### Finding the pressure that gives ZrHf3O8 (R-3m) a chosen effective electron mass

The question here is which pressure sets the effective electron mass of ZrHf3O8 (R-3m) to 1.130 mₑ, within 0.010 mₑ, and we answer it with r2SCAN calculations in VASP. The available settings are 0, 5, 10 and 15 GPa, and no others.

At 0 GPa, the first run yields 1.266 mₑ.

A first result above the target at the outermost setting leaves only one direction open. The search therefore turns to 5 GPa and finds 1.206 mₑ.

A linear estimate from the last two runs places the target near 11.3 GPa. We run at 10 GPa, the closest setting available, and obtain 1.152 mₑ.

Continuing in the same direction, we calculate at 15 GPa and get 1.103 mₑ.

Since 10 GPa and 15 GPa are adjacent settings whose results lie on either side of 1.130 mₑ, and neither lies within the tolerance, the search stops here. It reports 10 GPa as the closest, with 1.152 mₑ, and estimates from a straight line that the target corresponds to about 12.2 GPa.